Searching among crystals of space group P4/mmm for a chosen effective hole mass

We look for a crystal with an effective hole mass of 1.36 mₑ, within 0.05 mₑ, among 9 crystals of space group P4/mmm. Each candidate is calculated separately with r2SCAN, using VASP 6.6.1. The calculations start from structures that had previously been relaxed with PBEsol. The band gap of each candidate is already known from earlier calculations and is listed in the table below.

```
candidate   band gap (eV)
CsRbPb2Br6           1.93
SrPbO2               0.47
Rb2LiBiCl6           1.88
LiTl2BiCl6           1.91
KLuSn2O6             2.15
RbPbI2Br             1.59
MgPbF4               4.08
K2LiBiCl6            1.88
LaYAl2O6             3.69
```

The search is guided by a trend seen in earlier results for crystals of space group P4/mmm, where a larger band gap mostly comes with a larger effective hole mass. The first calculation, for LiTl2BiCl6, yields an effective hole mass of 0.21 mₑ. The result lies below the target, so the next choice is MgPbF4, with a larger band gap of 4.08 eV. This gives 1.91 mₑ. A straight line through the last two results puts the target at a band gap of about 3.38 eV. Of the crystals left, LaYAl2O6 comes nearest (3.69 eV), and it gives 0.83 mₑ. No untried candidate has a band gap between 3.69 eV and 4.08 eV, which is the range that the results and the search rule point to. The nearest value found was 0.83 mₑ, for LaYAl2O6. For this reason the search is closed without a match.